# On the biaxial strain in the (001) plane at which Mg3Sc2Al3InO12 (Cm) attains a prescribed band gap

To find the biaxial strain in the (001) plane that brings the band gap of Mg3Sc2Al3InO12 (Cm) to 3.46 eV within 0.01 eV, a series of PBEsol calculations was run in VASP. Calculations are, however, available only at 0, +0.5, +1 and +1.5 %, so the answer must be drawn from these settings alone.

A first calculation at +1 % produces 3.51 eV. The value exceeds the target. Since one run alone does not reveal the direction of change, a further calculation is performed at 0 %, yielding 3.60 eV. On a linear estimate, the target should be met at approximately +1.56 %. The closest setting on offer is +1.5 %, and there the result is 3.46 eV. With the target met to within the tolerance, nothing further is required.

The calculations just described are summarised, run by run and in the order performed, in the following table.

```
strain (%)	band gap (eV)
1	3.51
0	3.60
1.5	3.46
```